The search looks for the biaxial strain in the (110) plane that brings the mean nearest-neighbour distance of GaInSb2 (P-4m2) to 2.7187 Å within 0.0020 Å, using PBE calculations in GPAW 26.7.0. Each run must use one of the following settings: -4.5, -3, -1.5 and 0 %.

Run 1 at -4.5 %: 2.7068 Å. So far the value is too low. Given that stretching a crystal usually moves its atoms apart, -3 % is run next and produces 2.7199 Å. This meets the target 2.7187 Å within the tolerance. The search ends here, after two runs.